# Target density of states near the Fermi level for Nb3Co8 (C2/m): search over share of Co replaced by Ni

At which share of Co replaced by Ni does the density of states near the Fermi level of Nb3Co8 (C2/m) come to 1.09 states/eV per atom, within 0.04 states/eV per atom? Calculations with PBE in the unnamed plane-wave code are used to answer this. Calculations are available only at the following settings: 0, 37.5, 62.5, 87.5 and 100 %.

At 37.5 %, the first run yields 1.16 states/eV per atom. Too high so far. The direction cannot be inferred from a single run, so the next run is at 87.5 %, with a result of 0.68 states/eV per atom. Since the results at 37.5 % and 87.5 % bracket the target, a run is made at 62.5 %, which lies between them. It gives 0.97 states/eV per atom. The search ends without a match. The settings 37.5 % and 62.5 % are adjacent, and their results bracket the target of 1.09 states/eV per atom, yet both fall outside the tolerance. The closest result, 1.16 states/eV per atom, belongs to 37.5 %. A straight line between the two results meets the target at approximately 47 %.